This memo describes a search among 11 crystals with the rock-salt structure for one with a volume per atom of 19.0 Å³, within 0.8 Å³. Candidates are calculated one by one with PBE in VASP. For all candidates, the mean atomic mass is available in advance, as given in the following table.

| candidate | mean atomic mass (u) |
|---|---|
| OsTe | 158.9 |
| LiCl | 21.2 |
| CaZr | 65.7 |
| ZnAl | 46.2 |
| AgS | 70.0 |
| RbTl | 144.9 |
| SmNb | 121.6 |
| TaC | 96.5 |
| CdTe | 120.0 |
| NdHf | 161.4 |
| ZnC | 38.7 |

Within crystals with the rock-salt structure, earlier results show a larger volume per atom for most of those with a higher mean atomic mass. This serves as a guide in choosing among the candidates.

1. A first calculation, for RbTl, gives 56.7 Å³.
2. Since the result exceeds the target, the next candidate should have a lower mean atomic mass. This is ZnC (38.7 u), which gives 10.6 Å³.
3. Drawing a straight line through the two most recent results gives a mean atomic mass of roughly 58.1 u. Among those left, CaZr (65.7 u) is nearest and yields 30.7 Å³.
4. From a straight line through the previous two results, the target should lie at a mean atomic mass of about 50.0 u. The nearest remaining crystal, ZnAl at 46.2 u, gives 18.6 Å³.

This crystal matches the target of 19.0 Å³ within the tolerance. The search ends after four runs.